Our question concerns Ga2In2Se3S (R3m): for which biaxial strain in the (0001) plane is its in-plane stress equal to -1.566 GPa, within a tolerance of 0.100 GPa? We answer it by calculation, using VASP 6.6.1 with PBE+D3(BJ). Only the settings -1.6, -0.8, +0.8 and +1.6 % are available for the calculations.

To begin with, we try -0.8 %, and the result is -0.757 GPa. Our result is too high, and we use what is known to decide the next step. As more stretching needs more tensile stress, the appropriate setting is -1.6 %. With it we obtain -1.568 GPa. Since this value is close enough to the target of -1.566 GPa, the search is complete. It took two runs.